The task is to find, among 11 crystals that contain zinc, one with a bulk modulus of 63.99 GPa to within 3.00 GPa. Candidates are calculated one by one with PET-OMAD-S in UPET 0.3.1. For each candidate, the mean nearest-neighbour distance has already been calculated. The values are as follows.

| candidate | mean nearest-neighbour distance (Å) |
|---|---|
| CaZn2SbN (Pmmm) | 2.324 |
| Zn2Cd2Te3Se (R3m) | 2.608 |
| Zn4SeO3 (P-43m) | 2.056 |
| YZnPb (half-Heusler) | 2.884 |
| ZnCu2GeSe4 (I-42m) | 2.386 |
| La6MgZn (P4/mmm) | 3.435 |
| Na4MgZn3As4 (I-42m) | 2.733 |
| Hf4ZnAl2Ga4Ag (P-1) | 2.716 |
| ZnAl4As4S (R3m) | 2.401 |
| Zn3Be2TeS4 (R3m) | 2.254 |
| Zn8TeSe3S4 (Pm) | 2.364 |

In earlier results for crystals that contain zinc, those with a larger mean nearest-neighbour distance have mostly shown a lower bulk modulus. The search makes use of this. The first candidate is La6MgZn, with a bulk modulus of 34.10 GPa. With the result below the target, YZnPb follows, having a mean nearest-neighbour distance of 2.884 Å, which is smaller. Its result is 54.61 GPa. A straight line through the last two results puts the target at a mean nearest-neighbour distance of about 2.632 Å. Of the candidates left, Zn2Cd2Te3Se comes nearest (2.608 Å), and it gives 46.49 GPa. Contrary to the rule of thumb, Zn2Cd2Te3Se lies further from the target, which shows that the mean nearest-neighbour distance is not all that counts. With the result below the target, Zn8TeSe3S4 follows, having a mean nearest-neighbour distance of 2.364 Å, which is smaller. Its result is 65.95 GPa. As the value meets the target of 63.99 GPa within the tolerance, the search ends with this crystal.